# Selecting from crystals that contain nickel by volume per atom

Among 10 crystals that contain nickel, we look for a volume per atom of 12.231 Å³, give or take 0.200 Å³. The candidates are calculated one after another using WC in Quantum ESPRESSO.

For every candidate, the mean atomic mass is already known and listed here.

```
candidate,structure,mean atomic mass (u)
ScNiSb,half-Heusler,75.14
NiCu,P4/mmm,61.12
AlNi,CsCl type,42.84
ZrNi2Sn,Heusler,81.83
AlNi3,Cu3Au type,50.77
NiCu2Ag,P-3m1,73.41
Ni2Pd,CdI2 type,74.60
MnNi,CsCl type,56.82
FeNi,P4/mmm,57.27
MnNi3,Cu3Au type,57.75
```

For crystals that contain nickel, earlier results suggest a simple guide: a higher mean atomic mass usually comes with a larger volume per atom.

The search begins with AlNi3, which gives 10.922 Å³.

With the result below the target, the next choice is FeNi, which has a higher mean atomic mass of 57.27 u. Its result is 10.823 Å³.

This time the rule of thumb fails: FeNi takes us further from the target, which shows that the mean atomic mass alone does not decide the outcome. We continue. Since the result is below the target, we pick a crystal with a higher mean atomic mass, namely NiCu (61.12 u). It gives 10.794 Å³.

The result for NiCu moved away from the target, against the rule of thumb, so the mean atomic mass is not all that counts. The search goes on. Since the result is below the target, we pick a crystal with a higher mean atomic mass, namely Ni2Pd (74.60 u). It gives 12.101 Å³.

That lies close enough to 12.231 Å³, so this is the crystal the search was meant to find.